Using SIESTA and WC, we sought the biaxial strain in the (11-20) plane at which the density of Ru (hcp) comes to 12.430 g/cm³, with a tolerance of 0.030 g/cm³. We can run at -3.6, -2.4, -1.2 and 0 % and at no other setting.

The run at −3.6 % comes first and gives 13.022 g/cm³.

With the value too high and given that stretching a crystal usually lowers its density, the search continues at −1.2 %: 12.655 g/cm³.

From a straight line through the last two runs, the estimate is +0.3 %. The run at 0 %, nearest to it, gives 12.451 g/cm³.

That matches 12.430 g/cm³ within tolerance, so the search stops here, after three runs.